# Tuning the Fermi velocity of HfTe2 (CdI2 type) by strain along [1-100] under uniaxial stress

The aim is to find the strain along [1-100] under uniaxial stress at which HfTe2 (CdI2 type) has a Fermi velocity of 5.598 ×10⁵ m/s, within 0.020 ×10⁵ m/s. Method: PBE+D3(BJ) in GPAW. Calculations can be done at -4.5, -3, -1.5 and 0 % and at no other setting.

The first run, at −1.5 %, gives 5.333 ×10⁵ m/s.

Too low. One point gives no direction, so the next run is at 0 %, with 5.115 ×10⁵ m/s.

A straight line through the two latest runs points to about −3.3 %. The run at −3 %, closest to it, gives 5.512 ×10⁵ m/s.

The step helped but not enough. Going further, to −4.5 %, gives 5.604 ×10⁵ m/s.

This is within the tolerance of the target, so the search ends.

By interpolation, 5.598 ×10⁵ m/s itself corresponds to about −4.40 %.